# Dependence of the mean nearest-neighbour distance of Cs2SnPbI6 (P4/m) on pressure

For Cs2SnPbI6 (P4/m), the pressure is varied until the mean nearest-neighbour distance is within 0.0090 Å of 3.0533 Å. All runs use LDA in VASP. Calculations are available only at 0, 2, 4 and 6 GPa.

The search starts at 6 GPa, which gives 3.0346 Å.

Value so far: too low. Physically, pressure usually brings the atoms closer together. The search therefore moves to 4 GPa, with the result 3.0808 Å. The target 3.0533 Å is bracketed but not met. The results for 4 GPa and 6 GPa, two neighbouring settings, both miss the tolerance. 6 GPa is the closer of the two, with 3.0346 Å. A linear fit through both results meets 3.0533 Å at about 5.2 GPa.